**Step by step: setting the uniaxial stress of H4C9N2O (C2/m) with the strain along [100] under uniaxial stress**

We look for the strain along [100] under uniaxial stress at which H4C9N2O (C2/m) has a uniaxial stress of −0.20 GPa. A result within 0.02 GPa of this counts as a match. All runs use r2SCAN+D3(BJ)-ATM in the unnamed plane-wave code. It helps to know from the start that runs are possible only at -2, -1, +1 and +2 % and at no setting in between.

The search starts at +2 %, where the result is 0.21 GPa.

The value so far is too high. We know that more stretching needs more tensile stress, so the next setting should lie on the side this points to. We try +1 %, which gives 0.11 GPa.

A linear estimate from the last two runs puts the target at about −2.1 %. The nearest setting we can use is −2 %, which gives −0.20 GPa.

This is within the tolerance, so we stop. In total the search needed three runs.